Using FLEUR MaX-R8.1 with LDA, we search for the biaxial strain in the (0001) plane at which the minimum direct gap of Y2GeSb2Te7 (P3m1) equals 0.42 eV, allowing 0.01 eV. The geometries used here come from earlier relaxations with rev-vdW-DF2. Runs can be performed at -3, -1.5, 0, +1.5 and +3 %, but not at any intermediate setting.

A first run at 0 % gives 0.59 eV. The value is above the target. A second run at −3 % is needed to find the direction, and gives 0.67 eV. The last step went the wrong way, so we try +1.5 %, on the other side, which gives 0.52 eV. Drawing a straight line through the latest two points puts the target near +4.5 %. At +3 %, the closest setting, the result is 0.42 eV. This lies within the tolerance, which completes the search.